Below, the shear strain ε_xz is varied for Hf (hcp) until its shortest interatomic distance lies within 0.002 Å of 3.096 Å. The calculations were done in the unnamed code with PBEsol. Keep in mind that runs exist for 0, +0.29, +0.57, +0.86, +1.14, +1.43, +1.71 and +2 % only.

The first run, at +0.57 %, gives 3.082 Å. Too low. Since one point says nothing about the direction, we make a second run at +1.43 %, which gives 3.060 Å.

A straight line through the last two runs reaches the target at about +0.02 %. The nearest setting available is 0 %, which gives 3.096 Å. With this result the target of 3.096 Å is met, and the search ends.